I looked for the strain along [100] under uniaxial stress at which MnFeCo2 (P4mm) has a density of 8.65 g/cm³, within 0.03 g/cm³. The runs used PET-OMat-S in UPET. We can only run it at -1, -0.5, 0 and +1 %.

I started at 0 %. That gave 9.11 g/cm³. We are too high at this point. It is known that stretching a crystal usually lowers its density. That points to +1 %, which gives 8.64 g/cm³. This lies within the tolerance of the target. The search took two runs. Between the runs, an interpolation puts exactly 8.65 g/cm³ near +0.979 %.